# Finding a crystal with a chosen minimum direct gap among crystals of space group P3m1

The question is which of 13 crystals of space group P3m1 has a minimum direct gap of 1.5 eV, within 0.1 eV. The minimum direct gap is calculated with r2SCAN in VASP, one candidate at a time. Previous calculations have already provided the formation energy of all candidates, as shown here:

```
candidate,formation energy (eV/atom)
ScAlBiN3,-0.721
GeC5,0.755
ZnCd2HgTe4,-0.449
MgZn5Se3S3,-1.012
MgCd2SnS4,-0.821
Zr2HfPb3O9,-2.796
ZnCd3Se2S2,-0.763
Zn3Cd3Te5Se,-0.557
Si9Ge7,0.028
Al5GaSb3As3,-0.374
SrGaSiH,-0.511
YScO3,-3.800
In6As5P,-0.382
```

Looking at earlier results for crystals of space group P3m1, the ones with a higher formation energy mostly show a smaller minimum direct gap, so the formation energy serves as a guide in the choice.

For YScO3, the first one tried, the minimum direct gap is 4.5 eV. The result is above the target, so I moved to a crystal with a higher formation energy, namely MgZn5Se3S3 (-1.012 eV/atom). That gives 2.2 eV. A straight line through the last two results puts the target at a formation energy of about -0.163 eV/atom. Of the remaining candidates, Si9Ge7 comes nearest (0.028 eV/atom), and it gives 0.6 eV. A linear estimate from the last two results suggests a formation energy of about -0.557 eV/atom. Among those left, Zn3Cd3Te5Se is closest with -0.557 eV/atom. Its result is 0.8 eV. The result is below the target, so I moved to a crystal with a lower formation energy, namely MgCd2SnS4 (-0.821 eV/atom). That gives 1.5 eV. So this crystal is the one, found after five runs.